This section seeks the pressure that brings the isotopically pure lattice thermal conductivity at 300 K of ScInN2 (R-3m) to 14.6 W/(m K) within 0.3 W/(m K), using a series of PBEsol calculations in Quantum ESPRESSO. The set of settings at which calculations were possible is limited to 0, 2, 4 and 8 GPa.

At 0 GPa, the initial run yields 11.9 W/(m K). A value that is too low at an extreme setting leaves only one direction open. Accordingly, 4 GPa was examined next, and it gave 14.5 W/(m K). The target is thus reached within the tolerance, and the search ends here.